### The change in volume per atom of SnSb2Te4 (R-3m) as a function of pressure

Calculations with r2SCAN+rVV10 in VASP are used to answer one question: at which pressure does SnSb2Te4 (R-3m) reach a change in volume per atom of -9.207 %, within 0.400 %? The available settings are limited to 1.5, 3, 4.5 and 6 GPa. Other settings cannot be computed.

The search begins at 1.5 GPa, and this run gives -3.848 %. The first setting tried was the outermost one available. The value it produced was too high. Only one direction is left open. The next run uses 4.5 GPa and returns -9.131 %. We are now within the tolerance, and the search is complete.